The task is to find, among 11 single layers, one with an electron affinity of 3.802 eV ± 0.100 eV. Candidates are calculated one after another with rSCAN in GPAW. The table below summarises the band gap for each candidate, taken from earlier calculations.

\begin{tabular}{lr}
\hline
candidate & band gap (eV) \\
\hline
ZnCdBr4 & 4.000 \\
CaI2 & 4.364 \\
MoTe2 & 1.124 \\
MoSe2 & 1.509 \\
Bi2Se3 & 1.147 \\
MgH2O2 & 4.062 \\
PbO & 3.168 \\
MoS2 & 1.675 \\
ZnCdCl4 & 4.809 \\
AlN & 3.400 \\
CdBr2 & 3.917 \\
\hline
\end{tabular}

For single layers, earlier results suggest that the band gap and the electron affinity mostly move in opposite directions. Candidates with a larger band gap are therefore expected to have a smaller electron affinity. ZnCdBr4 is calculated first, and its electron affinity is 3.519 eV. The value is too low. We move to a smaller band gap and take CdBr2 (3.917 eV), which gives 3.758 eV. This crystal is the one that was looked for, so the search ends here.